The film height of NbWSe2S2 (single layer) as a function of biaxial strain in its plane: locating a target value

We want to find the biaxial strain in its plane at which NbWSe2S2 (single layer) has a film height of 3.352 Å, to within 0.004 Å. The calculations are done with GFN1-xTB in tblite 0.8.0. In this protocol, the allowed settings are fixed to -1.6, -0.8, 0, +0.8 and +1.6 %. Intermediate settings cannot be run.

We start at 0 % and obtain 3.313 Å. This is too low, and one point alone does not tell us which way to move. The second run, at −0.8 %, gives 3.334 Å. A straight line through the last two runs reaches the target at about −1.49 %. The nearest available setting is −1.6 %, which gives 3.354 Å. The result is within the tolerance, which completes the search. In total we made three runs.

For reference, all runs are collected in the following table in the order they were carried out.

```
strain (%)  height (Å)
0                3.313
−0.8             3.334
−1.6             3.354
```